Which of the crystals of space group P3m1 that contain nitrogen has the required shear modulus

We searched 10 crystals of space group P3m1 that contain nitrogen for a shear modulus of 113.8 GPa (tolerance 5.0 GPa), calculating one candidate after another with MACE-MPA-0 in MACE.

The table gives the formation energy of each candidate, taken from earlier calculations.

```
candidate,formation energy (eV/atom)
MgGePN,-0.4557
VCr2WN4,-0.5618
AlIn2As2N,-0.0851
Zr2HfCN2,-1.5281
ZrTiMo4N6,-0.6787
Mg4Si3SnN8,-0.7551
Hf2Mo2CN3,-0.6628
HfWMo2N4,-0.5379
MgGeSbN,-0.2155
MgGeAsN,-0.4044
```

Earlier results for crystals of space group P3m1 that contain nitrogen suggest that the shear modulus is mostly lower where the formation energy is higher, and the search uses this as a guide.

The search starts with AlIn2As2N, giving 26.9 GPa.

Too low. A lower formation energy should help, so Hf2Mo2CN3 (−0.6628 eV/atom) comes next, giving 111.4 GPa.

So this is the one, and the search is complete after two runs.